**Searching among crystals of space group P-42_1m for a prescribed formation energy**

Calculations with PBEsol in GPAW 26.7.0 are performed on one candidate at a time to find which of 9 crystals of space group P-42_1m has a formation energy of -1.2323 eV/atom, within 0.0400 eV/atom.

Values of the volume per atom are available from earlier calculations for all candidates and are collected in the table below.

```
candidate  volume per atom (Å³)
BaTeS2                    25.68
ScAgS2                    18.51
YAgTe2                    28.00
MgAs2O6                    9.96
WO3                       13.91
ZrHfO4                    12.59
MgSb2O6                   11.58
AlAsO4                     9.17
MgBi2O6                   13.13
```

Earlier results indicate that, within crystals of space group P-42_1m, the formation energy mostly rises with the volume per atom: those with a larger volume per atom have a higher formation energy. The search was directed on this basis. The search is begun with ZrHfO4, giving -3.4918 eV/atom. The result lies below the target. Accordingly, YAgTe2, whose volume per atom of 28.00 Å³ is larger, is calculated next and gives -0.9128 eV/atom. The last two results, joined by a straight line, indicate a volume per atom of approximately 26.09 Å³. The candidate closest to this, BaTeS2 (25.68 Å³), gives -1.1422 eV/atom. The value is too high, and ScAgS2, having a smaller volume per atom of 18.51 Å³, is therefore examined. It gives -1.2501 eV/atom. This crystal meets the target within the tolerance and is thus the one being looked for.